Share of S replaced by Se needed for a given lattice parameter a in TaCu3S4 (P-43m)

At which share of S replaced by Se does the lattice parameter a of TaCu3S4 (P-43m) reach 5.5509 Å, within 0.0090 Å? Calculations with PBE in VASP 6.6.1 answer this. Runs are possible only at 0, 25, 50, 75 and 100 %.

First run: at 25 %, the value is 5.6006 Å.

Too high so far. To find the direction, we try 0 %. The result is 5.5554 Å.

This is close enough to the target of 5.5509 Å. The search is complete.